Finding the strain along [100] under uniaxial stress at which ZnPd (P4/mmm) reaches a target transverse strain

We sought the strain along [100] under uniaxial stress at which the transverse strain of ZnPd (P4/mmm) reaches -0.349 %, within 0.070 %, using PBEsol calculations in VASP. Within this study, runs can be made at -2, -1, +1 and +2 % and at no other setting.

A first calculation at -1 % results in 0.359 %. At this stage the result was too high. It is known that a crystal that is stretched in one direction usually shrinks across it, so +2 % was chosen next, giving -0.731 %. Linear estimation from the last two results places the target near +0.9 %, so we ran +1 %, which yields -0.348 %. No further settings were tried, as this value falls within the tolerance. The search thus required three runs.